Calculations with PBE in GPAW were used to find, among 14 films that contain nitrogen, one whose ionisation energy is 5.762 eV, within 0.100 eV. One candidate was calculated at a time. All structures used here had first been relaxed with PBEsol. For each candidate the band gap was known beforehand from earlier calculations, as shown in the following table.

| candidate | crystal structure | film | band gap (eV) |
|---|---|---|---|
| CsCNO(001) | Pnma | 11.2 Å | 4.44 |
| Mg2BeSi3N6(110) | – | 10 Å, Be at the surface | 2.80 |
| InN(11-20) | wurtzite | 7.1 Å | 0.60 |
| Sc2Al3B5N10(11-20) | – | 7 Å, Sc at the surface | 1.88 |
| SiGeN2O(010) | Cc | 8.5 Å | 2.41 |
| Sc2GaN3(10-10) | P-3m1 | 10.8 Å | 1.09 |
| Li4NF(001) | I4_1/a | 9.8 Å | 0.95 |
| Y2ScGaN4(11-20) | – | 8 Å, Ga at the surface | 1.36 |
| GaAlN2(11-20) | R3m | 9.4 Å | 2.12 |
| AlB3PN3(010) | Cm | 7.0 Å | 0.89 |
| AlGa2P2N(100) | Imm2 | 3.6 Å | 1.12 |
| GaIn2N3(11-20) | P3m1 | 3.4 Å | 1.36 |
| Ba3GaN3(0001) | – | 8 Å, Ga at the surface | 0.60 |
| GaN(110) | zinc blende | 11.1 Å | 1.64 |

In the search, use was made of earlier results for films that contain nitrogen, which show that a higher ionisation energy is mostly found together with a larger band gap. The search was started with Ba3GaN3(0001), which gave 2.891 eV. Too low, so the search moved to a larger band gap, choosing SiGeN2O(010) at 2.41 eV. It gave 6.561 eV. From a straight line through the last two results, a band gap of about 2.02 eV would be needed. GaAlN2(11-20), with 2.12 eV, is the closest of those left and gave 5.699 eV. A value of 5.699 eV was obtained for GaAlN2(11-20), which meets the target of 5.762 eV. Three runs were needed in all.